This study seeks the biaxial strain in the (001) plane that brings the volume per atom of NbCrN (P4/nmm) to 11.398 Å³, within 0.030 Å³, by means of PBE calculations with VASP 6.6.1. The available runs are restricted to settings of -1.2, 0, +1.2 and +2.4 %.

A first calculation is made at 0 %, giving 11.214 Å³. The value obtained so far is too low. Since stretching a crystal usually gives it more volume, the next run used +1.2 %, which gave 11.409 Å³. The result agrees with the target of 11.398 Å³ within the tolerance, which concludes the search. Between the runs, a value of exactly 11.398 Å³ is expected near +1.13 %.